We searched 13 crystals of space group C2 for one with a minimum direct gap of 3.6 eV, within 0.2 eV, computing the minimum direct gap of each candidate in turn with PBE in GPAW. The crystal structures had been relaxed beforehand with PBEsol.

The table gives the known mean atomic mass of every candidate.

| candidate | mean atomic mass (u) |
|---|---|
| HfSiO4 | 45.10 |
| Al6SbAs2P3 | 43.87 |
| ZnGa2Te2Se2 | 88.28 |
| YScSi2O7 | 27.46 |
| ZnAl2Te2Se2 | 76.07 |
| Si3SnO8 | 27.58 |
| HfMoO5 | 50.63 |
| Hf2Se3S | 104.33 |
| ZnIn2Te2Se2 | 101.17 |
| HfSi2O6 | 36.74 |
| Zn2Cd2Te3Se | 102.17 |
| MgZnO2 | 30.42 |
| AlAgAs2P2 | 57.77 |

Among crystals of space group C2, a higher mean atomic mass has mostly gone with a smaller minimum direct gap in earlier results, and this guides which candidate to try.

A first calculation for Hf2Se3S yields a minimum direct gap of 2.0 eV. As this falls short of the target, we moved to ZnGa2Te2Se2, a crystal with a lower mean atomic mass (88.28 u), which gives 1.0 eV. Against the rule of thumb, ZnGa2Te2Se2 took the value further from the target, which shows that the mean atomic mass alone does not decide the outcome. The search went on. Since the result is too low, we chose Al6SbAs2P3, whose mean atomic mass is lower at 43.87 u, and obtained 1.2 eV. Since the result is too low, we chose YScSi2O7, whose mean atomic mass is lower at 27.46 u, and obtained 4.9 eV. A linear estimate from the last two results points to a mean atomic mass of about 33.23 u. Among those left, MgZnO2 (30.42 u) is closest, with a result of 1.9 eV. The value is below the target, and the next candidate therefore has a lower mean atomic mass. For Si3SnO8, with 27.58 u, the result is 3.6 eV. That is close enough to the target, 3.6 eV, and the search ends with this crystal after six runs.